## Finding the pressure that gives BaTi2PbO6 (Amm2) the wanted refractive index

The aim here is to find the pressure at which BaTi2PbO6 (Amm2) has a refractive index of 2.64, within 0.01. The calculations use PBEsol in Quantum ESPRESSO. Runs exist for 0, 5, 10 and 20 GPa and for no other settings.

The first run, at 0 GPa, gives 2.58.

At the end of the range, the first run gave a value that is too low. That leaves settings on one side only. Next is 5 GPa, which gives 2.64. That result is within the tolerance, which ends the search.